Tuning the mean nearest-neighbour distance of Ni (fcc) by thickness of a film with (110) faces

Goal: find the thickness of a film with (110) faces at which Ni (fcc) has a mean nearest-neighbour distance of 2.393 Å, within 0.004 Å. We use PBEsol calculations in VASP 6.6.1. Values are available at 3.7, 7.3, 11 and 14.7 Å. Other settings have no entries.

Run 1 is at 14.7 Å. The result is 2.406 Å. At the end setting of the first run, the value was too high. So the search can only move one way. 7.3 Å comes next, with a result of 2.363 Å. The runs at 7.3 Å and 14.7 Å are on either side of the target. A run at 11 Å in between gives 2.394 Å. The target is met within the tolerance. The search ends after three runs.